# Matching a set band gap across crystals of space group Cc

The target is a band gap of 2.783 eV, within 0.100 eV. The candidates are 12 crystals of space group Cc. One candidate at a time is calculated with r2SCAN in VASP 6.6.1. Earlier calculations give the volume per atom of each candidate. The table lists these values.

```
candidate  volume per atom (Å³)
SiGeSnS6                   24.6
HfGeN2O                    17.0
SiGeSnSe6                  28.6
ZrSiN2O                    15.4
TiSeS                      27.5
Si3Ge4Sn                   22.9
InAgTeSe                   30.9
AlIn3As4                   26.9
SiGeSnTe6                  34.4
AlGaS3                     21.9
SiGeSnO6                   12.7
AlIn2P3                    23.8
```

The choice of candidate follows a rule for crystals of space group Cc. In earlier results, a larger volume per atom mostly came with a smaller band gap.

Candidate one is SiGeSnO6. The calculated value is 3.444 eV. The target is lower. Hence ZrSiN2O is tried, whose volume per atom is larger at 15.4 Å³. Its value is 3.811 eV. The step to ZrSiN2O went the wrong way. The rule of thumb does not always hold. The volume per atom is one factor among others. To lower the result, we choose AlGaS3, whose volume per atom of 21.9 Å³ is larger. The calculation gives 2.776 eV. This crystal is the one that was looked for.